Substitution energy among silicon-doped crystals

Goal: among 11 silicon-doped crystals, find one with a substitution energy of -2.4 eV, within 0.1 eV. Substitution energy is calculated one candidate at a time with PBEsol in VASP 6.6.1. Change in volume per atom of the candidates, from earlier calculations:

```
candidate  crystal structure                      defect  change in volume (%)
Li2GaIr                F-43m  Si-doped, cell of 32 atoms                 -0.82
Ti4AlAsC2              P-6m2  Si-doped, cell of 32 atoms                 -1.10
InB2As2P                P3m1  Si-doped, cell of 24 atoms                  4.43
GaCuSe2                I-42d  Si-doped, cell of 32 atoms                  0.42
InAs             zinc blende  Si-doped, cell of 32 atoms                 -0.30
AlP                 wurtzite  Si-doped, cell of 36 atoms                  0.69
AlGaIn2N4               P3m1  Si-doped, cell of 32 atoms                  0.05
Al2PN                   P3m1  Si-doped, cell of 36 atoms                 -0.01
Al2O3                   R-3c  Si-doped, cell of 40 atoms                  1.31
Ga2AsP                   R3m  Si-doped, cell of 32 atoms                 -0.26
CdAs2O6                P-31m  Si-doped, cell of 27 atoms                 -1.49
```

Guide for the selection: in earlier results for silicon-doped crystals, changes in volume per atom and substitution energies mostly rise together. The first crystal calculated is Si-doped AlGaIn2N4, with a substitution energy of 1.5 eV. The result is above target, so Si-doped CdAs2O6, with a smaller change in volume per atom of -1.49 %, is next. It gives -2.4 eV. This crystal is the one the search was looking for.